The question here is which of 14 crystals of space group I4/mmm has a volume per atom of 12.04 Å³, within 0.80 Å³. The volume per atom is calculated one candidate at a time with r2SCAN in VASP 6.6.1. To guide the choice, the table below gives the known mean atomic mass of every candidate.

```
candidate   mean atomic mass (u)
Al5Ni4                        41
WSi2                          80
Hf3Ti2O10                     53
InTe                         121
CdPb3Se2S2                   120
YbNi2Ge2                      87
Ag2PdH4                       47
Ti2Nb2C3N                     41
TlO                          110
Sr2ZnP2                       61
Ba3Tl2O6                      83
Pt                           195
Ca2SiO4                       25
W                            184
```

Among crystals of space group I4/mmm, a higher mean atomic mass has mostly gone together with a larger volume per atom in earlier results. The search uses this as a guide.

Starting with Ba3Tl2O6, we obtain a volume per atom of 18.47 Å³.

The result lies above the target. We therefore move to a lower mean atomic mass and calculate Al5Ni4 (41 u), which yields 12.43 Å³.

This crystal therefore meets the requirement, which completes the search.